The task is to find the share of Sn replaced by Pb that gives Si4Ge3Sn4C5 (Pm) a volume per atom of 17.719 Å³ within 0.070 Å³. Each run is an r2SCAN calculation in the unnamed plane-wave code. The set of possible settings is fixed: 0, 25, 50, 75 and 100 %.

The first run is at 100 % and gives 18.352 Å³. The opening run was at the limit of the settings and gave too high a value. All other settings are therefore on the same side, and 75 % came next. It returned 18.012 Å³. A straight line through the last two runs reaches the target at about 53 %. The nearest available setting is 50 %, which gives 17.671 Å³. That result is within the tolerance of the target, which ends the search.